## Finding the biaxial strain in the (0001) plane that gives MoN (P6_3mc) a target volume per atom

This search aims to find the biaxial strain in the (0001) plane at which MoN (P6_3mc) attains a volume per atom of 10.48 Å³, to within 0.03 Å³, using PBE calculations in VASP 6.6.1. Because the runs could be performed only at -1.2, 0, +1.2 and +2.4 %, the search for the wanted value is restricted to these settings.

A first calculation at −1.2 % gives 9.97 Å³. The value so far was too low. Because stretching a crystal usually gives it more volume, the next run used 0 %, which gave 10.14 Å³. The straight line through the two latest points crosses the target at about +2.4 %, and the nearest available setting, +2.4 %, yields 10.48 Å³. This lies within the tolerance, so the search ends here.